At which biaxial strain in the (001) plane does the band gap of AlInCdO4 (Imma) reach 1.240 eV within 0.010 eV? Determined by calculations with PBE in VASP 6.6.1. Calculations can be run at -2.4, -1.2, 0, +1.2 and +2.4 % and at no other settings.

At 0 % the value is 1.391 eV. The result is too high, but a single run does not give the direction. At +1.2 %: 1.310 eV. The last two runs, joined by a straight line, put the target near +2.2 %. At +2.4 %, the closest setting available: 1.238 eV. The search is complete after three runs, as this result lies within tolerance.